**Picking one of the crystals that contain palladium by its density**

The task was to find a crystal with a density of 12.08 g/cm³, within 0.20 g/cm³, among 16 crystals that contain palladium. Calculations used r2SCAN in VASP 6.6.1, one crystal after another.

The table below lists the known mean atomic mass of each candidate.

| candidate | structure | mean atomic mass (u) |
|---|---|---|
| PdPtAs4 | P-1 | 100.20 |
| ScHgPd2 | Heusler | 114.60 |
| La2Pd4As3P | Amm2 | 95.92 |
| Y3Al3NiPd2 | P-6 | 68.80 |
| LaInPd2 | P6_3/mmc | 116.64 |
| AuPd | R-3m | 151.69 |
| Ti4PdPt3Si4 | P-43m | 82.96 |
| YbPd2Pb2 | I4/mmm | 160.06 |
| Lu2InPd2 | P4/mbm | 135.52 |
| Ni3Pd | Fm-3m | 70.62 |
| Pd7Se2 | P2_1/c | 100.32 |
| PdPt7Si7Ge | Pm | 108.83 |
| Lu2Pd2Pb | P4/mbm | 154.00 |
| Pd2SiGe | P4mm | 78.39 |
| LiMgPdSn | F-43m | 64.09 |
| Pd4Bi4Te3Se | R3 | 143.61 |

The choice followed earlier results for crystals that contain palladium. In these, the density was mostly higher where the mean atomic mass was higher. The search began with Ti4PdPt3Si4, which gave 8.20 g/cm³. The result was below the target. We chose Lu2InPd2, whose mean atomic mass was higher at 135.52 u. It gave 10.77 g/cm³. This was too low. We picked Lu2Pd2Pb, with a higher mean atomic mass of 154.00 u. The result was 11.95 g/cm³. That result lay within the tolerance. This was the crystal looked for, found after three runs.